For SiO2 (P3_121), the pressure is varied until the density reaches 3.46 g/cm³ within 0.04 g/cm³. Each run is a PET-MAD-S 1.6 calculation in UPET. Results are available for 0, 5, 10 and 20 GPa, and nowhere in between.

Starting at 0 GPa gives a value of 2.63 g/cm³.
So far the result is too low, and pressure raises the density. This points to 5 GPa as the next setting. It gives 2.92 g/cm³.
A linear estimate from the previous two runs gives about 14.3 GPa. Next comes 10 GPa, the nearest available setting, with 3.13 g/cm³.
A straight line through the last two runs reaches the target at about 17.9 GPa. The nearest available setting is 20 GPa, which gives 3.45 g/cm³.
With the target of 3.46 g/cm³ met within the tolerance, the search ends.